Which pressure brings the density of In6Se7 (P2_1/m) to 6.46 g/cm³, within 0.02 g/cm³? PBEsol calculations in GPAW give the answer. The only available settings are 0, 1, 2 and 3 GPa.

First run at 3 GPa: 6.70 g/cm³.

The current result is too high. This points to 2 GPa, because pressure raises the density, and the run at 2 GPa gives 6.58 g/cm³.

Drawing a straight line through the last two results puts the target near 1.0 GPa. The closest available setting is 1 GPa, which gives 6.45 g/cm³.

The result is within tolerance, which ends the search after three runs.